We seek the pressure for which the calculated lattice parameter c of LiICl2 (R-3m) equals 9.590 Å within 0.004 Å. All runs use PBE+D3(BJ) in GPAW. Runs can be carried out at 0, 1.5, 3 and 4.5 GPa, and at no other setting.

The first run, at 0 GPa, gives 9.622 Å. So far the value is too high. It is known that pressure usually shortens the lattice parameters. The search therefore moves to 1.5 GPa, with the result 9.592 Å. This meets the target: at 1.5 GPa, the value is 9.592 Å. The search took two runs.